# Exercise: adjusting the pressure to set the density of BaO (rock salt)

We look for the pressure that brings the density of BaO (rock salt) to 6.342 g/cm³, with a tolerance of 0.010 g/cm³, using PBEsol calculations in GPAW 26.7.0. Calculations can only be run at the following settings: 0, 1, 2 and 4 GPa.

We start at 2 GPa, which gives 6.210 g/cm³.

At this stage the value is too low. We know that pressure raises the density, so we move to 4 GPa and obtain 6.348 g/cm³.

This result is close enough to the target, so no further runs are needed.

Interpolated between the runs, the value of exactly 6.342 g/cm³ lies at about 3.91 GPa.